# Reaching a wanted minimum direct gap in Ti2Si3C5 (P3m1) by adjusting the pressure

Our aim is to find the pressure at which Ti2Si3C5 (P3m1) has a minimum direct gap of 2.068 eV, within 0.006 eV. To this end we carry out a series of HSE06 calculations in VASP. The starting point for these calculations was a set of structures already relaxed with PBEsol. In answering this, we are restricted to the settings at which a run can be made, namely 0, 5, 10 and 20 GPa.

Starting at 0 GPa, we obtain 2.096 eV.
A value that is too high at an end of the range tells us which way to go, since settings exist on one side only. The next step is 10 GPa, and this run gives 2.035 eV.
The straight line through the two most recent runs crosses the target at about 4.6 GPa. Taking the closest available setting, 5 GPa, we find 2.066 eV.
Since this is within the tolerance of the target, the search ends at this point.